The search covers 8 crystals of three elements, looking for a density of 8.15 g/cm³ with a tolerance of 0.02 g/cm³. Each candidate is calculated separately with MEAM in LAMMPS 22 Jul 2025. Each candidate comes with a known mean atomic mass, listed here.

| candidate | structure | mean atomic mass (u) |
|---|---|---|
| MnFeCo | I4mm | 56.57 |
| Al4CoNi3 | P4/mmm | 42.87 |
| MnFe2Ni3 | P4/mmm | 57.12 |
| Mn3Co2Ni7 | Pmmm | 57.79 |
| MnFeNi2 | C2/m | 57.04 |
| FeCoNi6 | Fm-3m | 58.37 |
| FeCo2Ni2 | C2/m | 58.22 |
| Fe2CoNi2 | P4/m | 57.60 |

Earlier results for crystals of three elements show that those with a higher mean atomic mass mostly have a higher density, and this guides the choice of candidates.

The search opens with Mn3Co2Ni7, at 8.51 g/cm³.

This is too high, so a crystal with a lower mean atomic mass is next: MnFeCo, with 56.57 u. It gives 8.09 g/cm³.

A straight line through the last two results puts the target at a mean atomic mass of about 56.74 u. Of the remaining candidates, MnFeNi2 comes nearest with 57.04 u and gives 8.19 g/cm³.

At this point the search is closed without a result. Its guiding rule and the values obtained so far require mean atomic mass between 56.57 u and 57.04 u. The untried candidates all lie outside this window. The nearest computed value was MnFeNi2's, at 8.19 g/cm³.